## How we picked a crystal by its minimum direct gap from films that contain bismuth

Among 10 films that contain bismuth, we looked for a crystal whose minimum direct gap came to 3.0 eV, to within 0.1 eV, running PBE in Quantum ESPRESSO for one candidate at a time.

Here is the mean nearest-neighbour distance for each candidate, as known from earlier calculations.

| candidate | crystal structure | film | mean nearest-neighbour distance (Å) |
|---|---|---|---|
| BiAsO4(001) | I4_1/a | 5.9 Å | 1.847 |
| Li3Bi(0001) | – | 8 Å, Li at the surface | 2.728 |
| In6BiSb2AsP2(100) | – | 9 Å, Bi at the surface | 2.669 |
| LaBiS3(11-20) | P3m1 | 9.2 Å | 2.662 |
| K5Ca2Bi3(100) | I4/mmm | 5.7 Å | 3.428 |
| NaBiSeS(11-20) | R3m | 8.3 Å | 2.675 |
| Bi2TeO2(101) | I4/mmm | 3.8 Å | 2.339 |
| TaSi2BiO8(100) | I-4m2 | 10.3 Å | 1.736 |
| In2BiSb(110) | – | 9 Å, Bi at the surface | 2.874 |
| Ba2TaBiO6(010) | C2/m | 6.1 Å | 2.115 |

Earlier work on films that contain bismuth had shown that a larger mean nearest-neighbour distance mostly meant a smaller minimum direct gap, so we chose accordingly. The search began with NaBiSeS(11-20), at 1.9 eV. With the result below the target, we chose Ba2TaBiO6(010), which had a smaller mean nearest-neighbour distance at 2.115 Å, and got 3.0 eV. That matched 3.0 eV, which made this the crystal we had been after.